Which of 13 crystals that contain sulfur has a minimum direct gap of 2.23 eV, within 0.10 eV? The minimum direct gap is calculated with G0W0@PBE in VASP 6.6.1, one candidate at a time. The crystal structures used here come from relaxations done with PBE.

Before starting, the mean atomic mass of each crystal is available, as follows.

```json
[
  {"candidate": "ZrSnSe2S2", "structure": "C2", "mean atomic mass (u)": 72},
  {"candidate": "Na3SI", "structure": "Pm-3m", "mean atomic mass (u)": 46},
  {"candidate": "Li5CuSO2", "structure": "P4/mmm", "mean atomic mass (u)": 18},
  {"candidate": "Al2SeS", "structure": "Pmn2_1", "mean atomic mass (u)": 41},
  {"candidate": "CaZnCdS3", "structure": "P3m1", "mean atomic mass (u)": 52},
  {"candidate": "AlGaIn2S6", "structure": "P-6m2", "mean atomic mass (u)": 52},
  {"candidate": "Zn2Cd2SeS3", "structure": "P3m1", "mean atomic mass (u)": 66},
  {"candidate": "CaS", "structure": "zinc blende", "mean atomic mass (u)": 36},
  {"candidate": "LaAgSO", "structure": "P3m1", "mean atomic mass (u)": 74},
  {"candidate": "Cd2SeS", "structure": "P3m1", "mean atomic mass (u)": 84},
  {"candidate": "Hf2As2S", "structure": "P-3m1", "mean atomic mass (u)": 108},
  {"candidate": "Tl3AsSe2S", "structure": "Cm", "mean atomic mass (u)": 125},
  {"candidate": "ZnPbSeS", "structure": "P3m1", "mean atomic mass (u)": 96}
]
```

Past results for crystals that contain sulfur: where the mean atomic mass is higher, the minimum direct gap is mostly smaller. Choosing candidates on that basis.

Run 1: CaS, with a minimum direct gap of 5.16 eV. Result above target. Next candidate Hf2As2S, whose mean atomic mass of 108 u is higher. It gives 1.17 eV. The last two results, joined by a straight line, meet the target at a mean atomic mass of about 89 u. Of the remaining crystals, Cd2SeS (84 u) is closest. It gives 1.36 eV. The value is too low, so the next pick has a lower mean atomic mass. ZrSnSe2S2, with 72 u, gives 2.19 eV. This is the crystal sought (target 2.23 eV). Search stopped after four runs.